Goal: find the biaxial strain in the (001) plane at which the mean nearest-neighbour distance of Ga4In2As5P (Pm) reaches 2.489 Å, within 0.001 Å. We run PBE calculations in VASP 6.6.1. The only settings we can calculate are 0, +0.8, +1.6 and +2.4 %.

We start at 0 % and get 2.482 Å.

We know that stretching a crystal usually moves its atoms apart. With the value too low, the next setting is +1.6 %, and it returns 2.495 Å.

From the last two runs a straight line gives roughly +0.86 %. We take +0.8 % as the nearest setting. Result: 2.489 Å.

This is within the tolerance, so the search stops here.